The question for Cd6TeSe2S3 (Cm) is at which strain along [010] under uniaxial stress its volume per atom reaches 27.392 Å³, within 0.010 Å³. We answer it with PBEsol calculations in VASP 6.6.1. The available settings are -0.8, 0, +0.8 and +1.6 %, and any answer must come from this list.

At 0 %, the starting point, the result is 27.362 Å³.

Our current value was too low. Physics helps here: stretching a crystal usually gives it more volume. That fixes the side of the next setting, +0.8 %, and the run there gave 27.421 Å³. The target of 27.392 Å³ lies between the results for 0 % and +0.8 %, which are neighbouring settings, but neither result falls within the tolerance. The closest is +0.8 %, at 27.421 Å³. A straight line between the two results reaches the target at about +0.41 %.